This section looks for the biaxial strain in the (100) plane that brings the density of LiAuSb (P4/nmm) to 8.32 g/cm³ within 0.02 g/cm³. Each run is a PBEsol calculation in GPAW. The settings we are able to run are -3, -2, -1 and 0 %, and no others.

The first setting is 0 %, which gives 8.21 g/cm³. The result so far is too low. Since stretching a crystal usually lowers its density, the next run uses -1 %, which gives 8.31 g/cm³. This value is close enough to the target, and we stop after two runs.